The question is at which strain along [001] under uniaxial stress the band gap of LiF (rock salt) reaches 9.074 eV, within 0.006 eV. Calculations with WC in Elk provide the answer. The crystal structures used in these calculations had previously been relaxed with PBEsol. Calculations are available only at -0.8, 0, +0.8 and +1.6 %, so the search is confined to these settings.

The value obtained at 0 %, the starting point, is 9.122 eV. The result lies above the target. To find out which way to go, a further run at +0.8 % was performed, which gives 9.072 eV. This is close enough to the target of 9.074 eV, and the search ended after two runs. An interpolation between the calculated points places an exact value of 9.074 eV near +0.768 %.